### Search over strain along [001] under uniaxial stress for a target transverse strain in TaNb2N3 (P2_1/m)

The aim is to determine the strain along [001] under uniaxial stress for which TaNb2N3 (P2_1/m) attains a transverse strain of −0.62 %, within a tolerance of 0.10 %. The calculations are carried out in VASP 6.6.1 with r2SCAN. Calculations are available only at the following settings: -2, -1, +1 and +2 %.

A first calculation at −2 % returns 1.03 %. So far the result is too high. It is known that a crystal that is stretched in one direction usually shrinks across it. The search therefore moves to +1 %, which yields −0.41 %. Although the last step brought the value closer to the target, it was insufficient, and a run at +2 %, further along, follows. It yields −0.95 %. The search ends without a setting that satisfies the tolerance. The results for +1 % and +2 %, which are adjacent among the available settings, bracket the target of −0.62 %, yet both fall outside the tolerance. The nearest result is −0.41 %, at +1 %. A straight line between the two points meets the target at approximately +1.4 %.